The task is to tune the biaxial strain in the (001) plane for CdCu2SiSe4 (I-4) until its volume per atom is 21.89 Å³, give or take 0.04 Å³. Each run is a PET-OMAD-S calculation in UPET. The setting is limited to a fixed set. It can take -1.2, 0, +1.2 and +2.4 %, and nothing in between.

At +2.4 %, the first run gives 22.32 Å³.

The current result is too high. We know that stretching a crystal usually gives it more volume. So we move to +1.2 %. The result there is 22.17 Å³.

Draw a straight line through the last two points. It hits the target near -1.0 %. The next run is at -1.2 % and gives 21.82 Å³.

The results at -1.2 % and +1.2 % bracket the target. We try 0 %, which lies between them. The value is 22.00 Å³.

The neighbours -1.2 % and 0 % enclose the target of 21.89 Å³. Still, neither result is within the tolerance. The best available setting is -1.2 %, with 21.82 Å³. A linear estimate places the target at roughly -0.7 %.

The table lists all runs described above, in the order they were made.

| strain (%) | volume per atom (Å³) |
|---|---|
| 2.4 | 22.32 |
| 1.2 | 22.17 |
| -1.2 | 21.82 |
| 0 | 22.00 |